Calculations with PBE in VASP were used to determine the strain along [11-20] under uniaxial stress at which ScGaBi2O6 (R3) attains a volume per atom of 13.37 Å³, within 0.01 Å³. Within this study, runs can be made at -0.8, 0, +0.8 and +1.6 % and at no other setting.

A first calculation at +1.6 % results in 13.45 Å³. At this stage the result was too high. It is known that stretching a crystal usually gives it more volume, so +0.8 % was chosen next, giving 13.40 Å³. At 0 %, the setting closest to the linear estimate of +0.32 %, the result is 13.37 Å³. This lies within the tolerance, and the search for 13.37 Å³ ended after three runs.